The task is to find, among 14 point defects in crystals that contain zirconium, a crystal with a defect formation energy of 1.043 eV, give or take 0.200 eV. We compute the candidates one by one with rev-vdW-DF2 in VASP 6.6.1.

For each candidate, the outward shift of the neighbours is known from earlier calculations:

| candidate | crystal structure | defect | mean outward shift of neighbours (Å) |
|---|---|---|---|
| ZrHf2Se3S3 | P3m1 | Se-on-Hf antisite (next to 3 S and 3 Se), cell of 36 atoms | 0.023 |
| Zr2Se3S | Cm | Se-on-S antisite, cell of 36 atoms | 0.030 |
| ZrC | R3m | Zr vacancy (site 2 of 2), cell of 27 atoms | 0.142 |
| ZrTaSnSe6 | P3m1 | Sn-on-Zr antisite, cell of 36 atoms | 0.048 |
| ZrWSb2Cl2 | P-6m2 | W-on-Sb antisite, cell of 24 atoms | -0.165 |
| ZrHfSn2Se4S4 | P3m1 | Se vacancy (site 3 of 4), cell of 35 atoms | 0.015 |
| Zr2HfSe3S3 | P3m1 | S vacancy (site 1 of 3), cell of 35 atoms | 0.077 |
| ZrHfS4 | P-3m1 | Zr vacancy, cell of 23 atoms | 0.263 |
| ZrHf3Se5S3 | Cm | Hf vacancy (site 2 of 3), cell of 23 atoms | 0.200 |
| ZrTiSe2S2 | P-3m1 | Se vacancy, cell of 23 atoms | 0.024 |
| ZrHfSe4 | P-3m1 | Se vacancy (next to 3 Zr), +1.5% biaxial strain in the (0001) plane, cell of 23 atoms | 0.078 |
| Zr2HfTaSe8 | P2/m | Se vacancy (next to 2 Hf and 1 Zr), cell of 23 atoms | 0.027 |
| ZrCl3 | P6_3/mcm | Zr vacancy, cell of 23 atoms | 0.049 |
| ZrPbTe3 | R3m | Te vacancy (site 3 of 3), cell of 34 atoms | -0.252 |

Among point defects in crystals that contain zirconium, outward shift of the neighbours and defect formation energy mostly rise together: a larger outward shift of the neighbours tends to mean a higher defect formation energy. This guides our choice.

The first candidate is the W-on-Sb antisite in ZrWSb2Cl2. Its defect formation energy comes out as 1.420 eV. Since the result is too high, the next candidate has a smaller outward shift of the neighbours: the Te vacancy in ZrPbTe3, at -0.252 Å, giving 0.870 eV. That is the crystal we were after. The search ends.